# Lattice parameter a of Ti2O3 (R-3c) as a function of share of Ti replaced by Al

Which share of Ti replaced by Al brings the lattice parameter a of Ti2O3 (R-3c) to 5.0194 Å? We accept results within 0.0100 Å. Each run is done with SIESTA at the PBE level. The list of possible settings is fixed: 0, 50, 75 and 100 %. Runs at other settings are not possible.

The search begins at 0 %, with a result of 5.1067 Å. The opening run used one end of the settings. Its value is above what we want. Only the settings on one side can help now. With 50 %, the result is 5.0204 Å. At 50 %, the result of 5.0204 Å is close enough to 5.0194 Å. We stop here after two runs.